Finding the biaxial strain in the (0001) plane that gives Y2Ni2BiSb (R3m) a set strain normal to the plane

We calculate the strain normal to the plane of Y2Ni2BiSb (R3m) with PET-OMat-S in UPET at several values of the biaxial strain in the (0001) plane until it equals -1.0 % within 0.2 %. Runs are possible only at -3, -1.5, +1.5 and +3 %.

The first run, at -1.5 %, gives 1.2 %. So far the value is too high, and a crystal that is stretched in a plane usually gets thinner across it. This points to +3 %, giving -2.0 %. A linear estimate puts the target at about +1.6 %, so +1.5 % is next and gives -1.0 %. The result is close enough to -1.0 %, so the search is complete after three runs.